The task was to find a crystal with a minimum direct gap of 1.360 eV, within 0.080 eV, among 12 crystals of three elements. Calculations used WC in GPAW 26.7.0, one crystal after another. A prior relaxation with r2SCAN supplied the crystal structures.

The table below lists the known mean atomic mass of each candidate.

\begin{tabular}{lrr}
\hline
candidate & structure & mean atomic mass (u) \\
\hline
Ga2InP3 & Cmc2\_1 & 57.9 \\
Ta2ZnO6 & P4\_2/mnm & 58.1 \\
Cd2SeS & P3m1 & 84.0 \\
NaRhO2 & R-3m & 39.5 \\
Zn2SeS & R3m & 60.4 \\
InTlS2 & I4/mcm & 95.8 \\
RbKH2 & P4/mmm & 31.6 \\
SrMg2As2 & P-3m1 & 57.2 \\
YTlS2 & R-3m & 89.4 \\
MgCd2Te3 & P3m1 & 105.3 \\
K3Ag3As2 & R-3m & 73.8 \\
HfGeO4 & R-3m & 52.5 \\
\hline
\end{tabular}

The choice followed earlier results for crystals of three elements. In these, the minimum direct gap was mostly smaller where the mean atomic mass was higher.

We started with Cd2SeS. It gave 0.584 eV.

That was too low. So a crystal with a lower mean atomic mass came next: Zn2SeS, with 60.4 u. It gave 1.354 eV.

This was the one. It met the target of 1.360 eV, and the search ended after two runs.